For BiSb3Te4Se2 (Imm2), the pressure required for a lattice parameter a of 4.236 Å within 0.002 Å is located by successive PET-MAD-S 1.6 runs in UPET. Calculations are available only at the following settings: 0, 0.5, 1 and 1.5 GPa.

The first setting, 0 GPa, yields 4.251 Å.

It is known that pressure usually shortens the lattice parameters. As the value so far is too high, the search moves to 1 GPa, which gives 4.232 Å.

The results at 0 GPa and 1 GPa bracket the target. A run at 0.5 GPa, between them, yields 4.242 Å.

No available setting reproduces 4.236 Å within the tolerance. The results for 0.5 GPa and 1 GPa, which are neighbours, lie on either side of it. Of the two, 1 GPa is closer, at 4.232 Å. A linear estimate between them gives about 0.80 GPa.